The goal is a crystal with a surface energy of 2.219 J/m². A deviation of up to 0.090 J/m² is accepted. There are 15 films with (10-10) faces to choose from. We calculate them one by one with PET-OMat-S in UPET.

Earlier calculations give the mean nearest-neighbour distance of each candidate. The table lists these values.

\begin{tabular}{lrrr}
\hline
candidate & crystal structure & film & mean nearest-neighbour distance (Å) \\
\hline
YSc2N3(10-10) & P-3m1 & 8.4 Å & 2.1129 \\
Hf(10-10) & hcp & 10.9 Å & 3.0881 \\
Al(10-10) & hcp & 9.9 Å & 2.7874 \\
Ta2V3Si(10-10) & P6\_3/mmc & 12.7 Å & 2.5510 \\
Al2Cu(10-10) & CdI2 type & 9.8 Å & 2.5112 \\
Y2In(10-10) & P6\_3/mmc & 18.5 Å & 3.1761 \\
Ta2NbP3(10-10) & P-62m & 9.9 Å & 2.5070 \\
TiTaAlC(10-10) & P-3m1 & 8.0 Å & 2.2643 \\
MnTe(10-10) & NiAs type & 14.6 Å & 2.8163 \\
CrGeTe2(10-10) & P-3m1 & 3.6 Å & 2.8320 \\
CuAuSb2(10-10) & P-3m1 & 7.4 Å & 2.6589 \\
Co2Rh(10-10) & CdI2 type & 11.3 Å & 2.4430 \\
Mg2CdO3(10-10) & P-3m1 & 5.4 Å & 1.9760 \\
ReMo(10-10) & R-3m & 4.0 Å & 2.5463 \\
Hf2NbN3(10-10) & P-3m1 & 5.5 Å & 2.0735 \\
\hline
\end{tabular}

For films with (10-10) faces, a larger mean nearest-neighbour distance mostly goes with a lower surface energy. The search uses this trend to pick candidates. We start with CrGeTe2(10-10). The calculated surface energy is 0.379 J/m². Too low. The next candidate should have a smaller mean nearest-neighbour distance. YSc2N3(10-10), at 2.1129 Å, gives 2.660 J/m². A straight line through the last two results puts the target at a mean nearest-neighbour distance of about 2.2519 Å. Of the crystals left, TiTaAlC(10-10) comes nearest, with 2.2643 Å. It gives 2.623 J/m². Too high. The next candidate should have a larger mean nearest-neighbour distance. Co2Rh(10-10), at 2.4430 Å, gives 2.267 J/m². This is the crystal that was sought.